## Searching among crystals of three elements for a wanted minimum direct gap

Which of 10 crystals of three elements has a minimum direct gap of 3.7 eV, within 0.1 eV? We calculate the minimum direct gap with RPBE in VASP 6.6.1, one candidate at a time. The following table collects the mean nearest-neighbour distance of each candidate from earlier calculations.

```
candidate                  mean nearest-neighbour distance (Å)
BaZrO3 (cubic perovskite)                                2.311
ScInN2 (R-3m)                                            2.306
Zn2SeS (P3m1)                                            2.422
HfTiO4 (Pnc2)                                            1.933
RbYS2 (R-3m)                                             2.955
Zn2CdO3 (P3m1)                                           2.048
LiNbO3 (R3c)                                             1.946
AlGaO3 (R-3)                                             1.913
Si2N2O (Cmc2_1)                                          1.684
Al3As2P (I-4m2)                                          2.455
```

Among crystals of three elements, earlier results show that the minimum direct gap is mostly smaller when the mean nearest-neighbour distance is larger. This guides our choice of candidate. We start with ScInN2. The calculation gives 2.2 eV. Since the value falls short, we look for a smaller mean nearest-neighbour distance. AlGaO3 has 1.913 Å, and its result is 3.7 eV. We are now close enough to the target of 3.7 eV, and this crystal is the one we wanted.